Target: a transverse speed of sound of 3.934 km/s for ScGa3In2N6 (Cm), within 0.030 km/s. Setting: share of Ga replaced by Al. Method: PET-OMat-S in UPET. The available settings are limited to 0, 33.3, 66.7 and 100 %.

We start at 0 %, which gives 3.396 km/s.

Run one used an extreme setting, and its value was too low. That leaves settings on one side only, and 33.3 % comes next, giving 3.531 km/s.

Since the last step helped but fell short, we continue to 100 %. The result is 3.931 km/s.

Close enough to 3.934 km/s, so no further runs are needed.